The aim here is to find, among 15 crystals that contain lanthanum, one with a formation energy of -1.752 eV/atom to within 0.100 eV/atom. Each candidate gets its own r2SCAN calculation in the unnamed code, one after the other. Here is the mean atomic mass of each candidate, which we already know:

| candidate | structure | mean atomic mass (u) |
|---|---|---|
| SrLaTi2O6 | I-42m | 42 |
| La2AlSi | Amm2 | 83 |
| LaZnNi2Si | I4mm | 70 |
| La3ZrO | Pm-3m | 105 |
| La2AlBiO6 | P4/mmm | 61 |
| LaTaO4 | P-4m2 | 64 |
| LaAgSO | P4/nmm | 74 |
| NaLaZr2O6 | Fm-3m | 44 |
| LaSc2N3 | P-3m1 | 45 |
| LaFe2BiO6 | R3 | 56 |
| La2Pb | P6_3/mmc | 162 |
| La3Au3As4 | I-43d | 131 |
| LaScTa2S8 | Cm | 67 |
| BaLaTi2O6 | Fm-3m | 47 |
| LaScAl2O6 | R32 | 33 |

Among crystals that contain lanthanum, a higher mean atomic mass has mostly gone with a higher formation energy in earlier results, so that is our guide here.

The first candidate is La3ZrO, and it gives -1.143 eV/atom. That is too high, so we moved to a crystal with a lower mean atomic mass: La2AlSi, at 83 u. It gives -0.656 eV/atom. The result for La2AlSi moved away from the target, against the rule of thumb, so the mean atomic mass is not all that matters. We carry on with the search. To bring the value down to the target, we chose a crystal with a lower mean atomic mass, namely LaSc2N3 at 45 u. The result is -1.799 eV/atom. So this is the crystal we were looking for, and the search ends after three runs.